### Screening crystals of space group P-4m2 that contain phosphorus for a target elastic constant C11

The aim is to find which of 8 crystals of space group P-4m2 that contain phosphorus has an elastic constant C11 of 154 GPa, within 1 GPa. The elastic constant C11 is calculated with PET-OMAD-S+D3(BJ) in UPET 0.3.1, one candidate at a time. Earlier calculations provide the mean nearest-neighbour distance for every candidate. These values are collected in the following table.

```
candidate  mean nearest-neighbour distance (Å)
Al2AsP                                  2.3780
GaInP2                                  2.3937
Ga2AsP                                  2.3638
GaAlP2                                  2.3399
In2AsP                                  2.5503
AlGa3P4                                 2.3361
AlIn3P4                                 2.4596
AlB3P4                                  2.0090
```

Among crystals of space group P-4m2 that contain phosphorus, a larger mean nearest-neighbour distance has mostly gone together with a lower elastic constant C11 in earlier results, and the search uses this as a guide.

The first candidate is In2AsP, and its elastic constant C11 comes out as 109 GPa.

As the result falls short of the target, we turn to a crystal with a smaller mean nearest-neighbour distance, namely Al2AsP (2.3780 Å), which yields 140 GPa.

Joining the last two results with a straight line points to a mean nearest-neighbour distance of about 2.3002 Å. Among those still untried, AlGa3P4 (2.3361 Å) is nearest, and its result is 154 GPa.

This crystal is therefore the one that was looked for, and the search ends here.